# Finding the strain along [1-100] under uniaxial stress at which SiTe2 (CdI2 type) reaches a target transverse strain

We want a transverse strain of -0.85 % for SiTe2 (CdI2 type), within 0.09 %. The setting to change is the strain along [1-100] under uniaxial stress. All runs are r2SCAN+D3(BJ) calculations in VASP 6.6.1. We can only run the calculation at -2.4, -1.2, +1.2 and +2.4 %. No other settings are available.

Our first calculation is at +1.2 %. It yields -0.42 %. So far the result is too high. Because a crystal that is stretched in one direction usually shrinks across it, the next setting is +2.4 %. It gives -0.82 %. This is close enough to -0.85 %. The search ends after two runs.